A search among crystals of three elements for a given volume per atom

The target is a volume per atom of 16.2 Å³, within 0.7 Å³. There are 11 crystals of three elements to choose from. Each is calculated in turn with PBE in VASP. All candidates have a known mean atomic mass. The table gives these values.

```
candidate   structure  mean atomic mass (u)
MgSnS2         P4/mmm                  51.8
Er4In13Ni9      P-6m2                 103.5
In8Sb3As5          Pm                 103.7
InCu7O4          R-3m                  52.0
NaMgAs         P4/nmm                  40.7
Si2GeC3        P6_3mc                  27.5
Ti5CoSn3     P6_3/mcm                  72.7
Cs12Bi3Sb       Pm-3m                 146.5
Ga5Bi2Sb3         R3m                 113.2
SrHg2Si2       I4/mmm                 109.0
YCd2Ge2         P-3m1                  91.8
```

We choose candidates using a trend in earlier results for crystals of three elements. In these, the volume per atom is mostly larger when the mean atomic mass is higher.

The search begins with Cs12Bi3Sb. Its volume per atom is 53.2 Å³. This is too high, so the next candidate has a lower mean atomic mass: Si2GeC3, with 27.5 u. It gives 11.0 Å³. A straight line through the last two points suggests a mean atomic mass of about 42.2 u. The candidate left that comes nearest is NaMgAs, with 40.7 u. It gives 23.4 Å³. The screening stops here with no hit. By the guiding rule and the data so far, the mean atomic mass of the wanted crystal should lie between 27.5 u and 40.7 u. Among the untried candidates, none has a mean atomic mass in this window. The closest value came from Si2GeC3: 11.0 Å³.